## Log: surface energy of HfO2 (P4_2/nmc) as a function of thickness of a film with (100) faces

Using PBEsol in VASP 6.6.1, I vary the thickness of a film with (100) faces until the surface energy of HfO2 (P4_2/nmc) is 1.919 J/m² to within 0.020 J/m². I can only run the calculations at 5.3, 8.9, 12.4 and 16 Å.

At 12.4 Å the result is 1.488 J/m². Below target. One run is not enough to choose a direction, so next is 8.9 Å, giving 1.635 J/m². Still short of the target after a step the right way. I tried 5.3 Å, further on: 1.914 J/m². That matches 1.919 J/m² within tolerance. Done.